## Picking a crystal with a set Debye temperature from crystals of two elements

Calculations with r2SCAN, run in VASP, are made one candidate at a time to find which of 11 crystals of two elements reaches a Debye temperature of 774.29 K, within 10.00 K. For each candidate, the mean nearest-neighbour distance is already available from earlier calculations.

```
candidate  structure  mean nearest-neighbour distance (Å)
MgS        rock salt                               2.5966
GeO2          rutile                               1.8815
LiI        rock salt                               2.9973
TaSi2         P6_222                               2.5669
AlMo            Cmmm                               2.6934
Cu7W           Fm-3m                               2.5891
TaS           I4_1md                               2.5017
WO3        ReO3 type                               1.8992
ZrO2        P4_2/nmc                               2.0779
CuO        rock salt                               2.0961
SiGe            Pmm2                               2.3826
```

Within crystals of two elements, those with a larger mean nearest-neighbour distance have mostly shown a lower Debye temperature in earlier results, and this guides the search.

First in line is TaSi2, with a calculated value of 558.40 K. To bring the value up, the search moves to a smaller mean nearest-neighbour distance. With 2.0779 Å, ZrO2 is chosen, and it gives 523.21 K. Against expectation, ZrO2 gives a value further from the target, so the mean nearest-neighbour distance is only part of the picture. The search continues. To bring the value up, the search moves to a smaller mean nearest-neighbour distance. With 1.8815 Å, GeO2 is chosen, and it gives 778.07 K. This crystal meets the target within the tolerance, which ends the search after three runs.